### Finding the thickness of a film with (11-20) faces at which ZnCdSe2 (R3m) reaches the wanted band gap

My goal was a band gap of 2.087 eV for ZnCdSe2 (R3m), within 0.020 eV, by adjusting the thickness of a film with (11-20) faces. I did the calculations in the unnamed plane-wave code at the r2SCAN level. I can't choose the setting freely. The runs can be done at 4.1, 6.2, 8.3 and 10.3 Å and at no other values.

At 8.3 Å, the first result was 2.038 eV. The value was below the target. Since a single run doesn't show the direction, I made a second one at 6.2 Å, which gave 2.090 eV. That falls within the tolerance, so I did not need further runs. It took two runs in all.